Among 10 films with (110) faces, a crystal with an ionisation energy of 7.070 eV is sought, with a tolerance of 0.100 eV. Each candidate is calculated in turn, using PBE0@PBE in GPAW. Before these calculations, all structures were relaxed with LDA.

The candidates are listed below together with their band gap. Each value is taken from earlier calculations.

| candidate | crystal structure | film | band gap (eV) |
|---|---|---|---|
| Si4SeO7(110) | – | 12 Å, Se at the surface | 4.521 |
| SiO2(110) | – | 12 Å, O at the surface | 6.593 |
| GaN(110) | zinc blende | 9.5 Å | 3.642 |
| CsTl2Cl3(110) | – | 8 Å, Tl at the surface | 4.103 |
| CsRb2Cl3(110) | – | 8 Å, Rb at the surface | 6.272 |
| SiS2(110) | I-42d | 17.1 Å | 4.172 |
| GaSb(110) | zinc blende | 4.3 Å | 2.191 |
| Ta2O5(110) | Cmmm | 11.0 Å | 4.980 |
| SiC(110) | zinc blende | 9.2 Å, H-capped | 3.620 |
| In5Bi2Sb3(110) | – | 11 Å, Bi at the surface | 1.657 |

Earlier results for films with (110) faces point to a relation between band gap and ionisation energy. A larger band gap mostly comes with a higher ionisation energy. The search is guided by this relation.

1. Beginning with SiS2(110), the calculated ionisation energy is 7.814 eV.
2. Since the result is too high, SiC(110) is chosen next for its smaller band gap of 3.620 eV. It yields 6.088 eV.
3. A straight line through the last two points indicates a band gap of about 3.934 eV, and CsTl2Cl3(110), whose band gap of 4.103 eV is the nearest among the rest, returns 7.284 eV.
4. A straight line through the last two results puts the target at a band gap of about 4.017 eV. Of the crystals left, GaN(110) comes nearest (3.642 eV) and gives 6.989 eV.

This value is within the tolerance. The search thus ends after four runs with this crystal.